Goal: find the biaxial strain in the (11-20) plane at which the volume per atom of Mg2PBr (R3m) reaches 27.3 Å³, within 0.1 Å³. Calculations with PBE in Quantum ESPRESSO. We can compute at -3, -2, -1 and 0 %, and at no setting in between.

At 0 % the result is 28.4 Å³. Current result: too high. Because stretching a crystal usually gives it more volume, -1 % is the setting to try next. The run gives 28.0 Å³. Straight-line estimate: -2.8 %. Next run at -3 %, the nearest available, returns 27.3 Å³. The target is met within tolerance after three runs. No further runs.